The search covers 13 crystals that contain tin. For each candidate, SevenNet 0.13.0 calculates the transverse speed of sound with SevenNet-0. The target is 2.262 km/s, with a tolerance of 0.100 km/s. Earlier calculations give the volume per atom for every candidate. They are listed below.

| candidate | structure | volume per atom (Å³) |
|---|---|---|
| SiGe8Sn | Cm | 24.460 |
| SrCa5GeSnO2 | Amm2 | 22.886 |
| CuAgSn2 | P-3m1 | 21.539 |
| Si7Ge4Sn | Cm | 22.559 |
| Si5Sn7 | Cm | 28.850 |
| Sn3N4 | P6_3/m | 17.402 |
| GeSnO4 | Cmmm | 11.147 |
| HfSnO3 | cubic perovskite | 14.231 |
| NiCu2Sn | P2_1/m | 13.761 |
| ErAgSn | half-Heusler | 25.347 |
| Mg2SiSnN4 | P2_1 | 12.494 |
| Zn4Sn4Sb2AsP5 | P1 | 25.547 |
| Ca6SnPbO2 | Fm-3m | 22.960 |

The choice of candidates is guided by earlier results for crystals that contain tin. In these, the transverse speed of sound is mostly lower when the volume per atom is larger.

The first calculation is for SiGe8Sn. The transverse speed of sound is 1.624 km/s. The result lies below the target. The search moves to a smaller volume per atom. The next candidate is CuAgSn2, with 21.539 Å³. It yields 1.190 km/s. The result for CuAgSn2 does not follow the rule of thumb. It lies further from the target. Other factors besides the volume per atom matter. Since the value is too low, the next crystal needs a smaller volume per atom. HfSnO3 has a volume per atom of 14.231 Å³. Its calculated value is 3.048 km/s. From the two latest results, a linear estimate puts the target at a volume per atom of 17.323 Å³. The next candidate is Sn3N4, whose volume per atom is 17.402 Å³. The calculation gives 2.249 km/s. The target of 2.262 km/s is met by this crystal. The search stops after four runs.